Finding the share of Co replaced by Ir that gives Co (hcp) a target volume per atom

Using MACE-MPA-0 in MACE, the share of Co replaced by Ir was adjusted from run to run to bring the volume per atom of Co (hcp) to 14.5 Å³, within 0.2 Å³. The available settings are limited to 0, 25, 50, 75 and 100 %.

The search begins at 75 %, which yields 13.7 Å³. As the result falls short of the target and one run cannot indicate the way to go, a further calculation is done at 50 %, with a result of 12.8 Å³. From a linear estimate the target should lie at roughly 97 %. The run is made at 100 %, the closest available setting, and returns 14.4 Å³. This is within the tolerance of the target, so the search ends here.